### Reaching a chosen band gap in Hf2SiGeO8 (I-4) by adjusting biaxial strain in the (001) plane

We want to find the biaxial strain in the (001) plane at which Hf2SiGeO8 (I-4) attains a band gap of 4.43 eV, to within 0.01 eV. This is done with a series of calculations using PBEsol in VASP 6.6.1. The calculations, however, can only be carried out at -0.8, 0, +0.8 and +1.6 %, and at no other settings.

The first run, at -0.8 %, gives 4.59 eV.

An extreme setting was used for the first run, and the value it produced is too high. This leaves settings on one side only, and the natural next step is +0.8 %. That run gives 4.43 eV. The result is close enough to the target value of 4.43 eV to fall within the tolerance, and the search is complete after two runs.